Using the unnamed code with PBEsol, 11 films with (10-10) faces that contain oxygen are screened one at a time for an ionisation energy of 4.8 eV, within 0.1 eV.

Earlier calculations give the mean nearest-neighbour distance for every candidate, as listed below.

```
candidate,crystal structure,film,mean nearest-neighbour distance (Å)
AlInCu2O4(10-10),P-3m1,10.6 Å,1.8775
K2Ge2Pb2O7(10-10),P-3,10.0 Å,1.9573
AlCuO2(10-10),P6_3/mmc,7.4 Å,1.8442
Si5S2O8(10-10),–,"7 Å, S at the surface",1.7001
SrNiO3(10-10),P6_3mc,9.3 Å,1.9937
ZrGe2O6(10-10),P-31m,12.7 Å,1.8682
AlInO3(10-10),P6_3/mmc,5.6 Å,1.8935
SiO2(10-10),P3_121,5.7 Å,1.5877
Mg3ZnO4(10-10),–,"12 Å, Zn at the surface",1.9921
CdO(10-10),wurtzite,12.6 Å,2.1372
MgZnO2(10-10),R-3m,4.3 Å,1.8899
```

Within films with (10-10) faces that contain oxygen, the mean nearest-neighbour distance and the ionisation energy have tended to move in opposite directions: those with a larger mean nearest-neighbour distance mostly have a lower ionisation energy. This informs the choice.

Starting with Si5S2O8(10-10) gives an ionisation energy of 6.6 eV.

That is too high, so a crystal with a larger mean nearest-neighbour distance is next: MgZnO2(10-10), with a mean nearest-neighbour distance of 1.8899 Å. It gives 4.1 eV.

Linear estimate from the last two results: a mean nearest-neighbour distance of about 1.8368 Å. The closest candidate left is AlCuO2(10-10), at 1.8442 Å, which yields 4.8 eV.

The crystal meets the requirement, so no further candidates are checked. Total: three runs.